The question is at which biaxial strain in the (0001) plane the density of GaIn2P3 (P3m1) comes to 4.37 g/cm³, within 0.01 g/cm³. The runs use MACE-MPA-0 in MACE 0.3.16. Only the settings -1, 0, +1 and +2 % can be computed.

Start at +1 %. The run gives 4.31 g/cm³.

The value so far is too low. Since stretching a crystal usually lowers its density, the next setting is 0 %. It gives 4.37 g/cm³.

The target 4.37 g/cm³ is met within the tolerance. The search ends here.